The question was at which biaxial strain in the (001) plane the volume per atom of Sc2ZrAs2Se2 (Pmmm) comes to 21.704 Å³, within 0.070 Å³. We answered it with LDA calculations in VASP. No setting other than -2, -1, 0, +1 and +2 % is accessible to the calculations.

At 0 %, the first calculation gave 21.352 Å³.
So far the result is too low. It is known that stretching a crystal usually gives it more volume. The search therefore moves to +2 %. There the value is 22.102 Å³.
A straight line through the last two runs reaches the target at about +0.9 %. The nearest available setting is +1 %, which gave 21.725 Å³.
This lies within the tolerance of the target value. No further runs are needed.